# Identifying a crystal with a chosen formation energy among crystals that contain gallium

The formation energy is to be calculated, candidate by candidate, for 11 crystals that contain gallium until one matches −2.6309 eV/atom within 0.0600 eV/atom. All runs use PBEsol in VASP 6.6.1. The candidates and their mean nearest-neighbour distance, as obtained in earlier calculations, are:

| candidate | structure | mean nearest-neighbour distance (Å) |
|---|---|---|
| GaInCuO4 | R3m | 1.972 |
| Ga6Sb2AsP3 | P1 | 2.407 |
| YScTa2Ga4As4 | C222 | 2.686 |
| Ti3Nb3Ga2 | Pmm2 | 2.583 |
| Cr3GaO | Pm-3m | 2.049 |
| YGaRu3Bi | P-6m2 | 2.676 |
| TbGaAg2 | Heusler | 2.918 |
| GaInTe5 | I-4 | 2.737 |
| GaF3 | R-3c | 1.901 |
| ScGa2InN4 | R3m | 2.182 |
| AlGaB2Sb4 | Pmm2 | 2.484 |

Guided by earlier results for crystals that contain gallium, in which the formation energy is mostly higher where the mean nearest-neighbour distance is larger, the search proceeds accordingly.

1. We start with YGaRu3Bi, which gives −0.0177 eV/atom.
2. This is too high, so a crystal with a smaller mean nearest-neighbour distance follows: GaInCuO4, with 1.972 Å. It gives −1.4119 eV/atom.
3. The result exceeds the target. We turn to GaF3, whose mean nearest-neighbour distance is smaller at 1.901 Å, and obtain −2.6312 eV/atom.

After three runs, this crystal is identified as the one sought.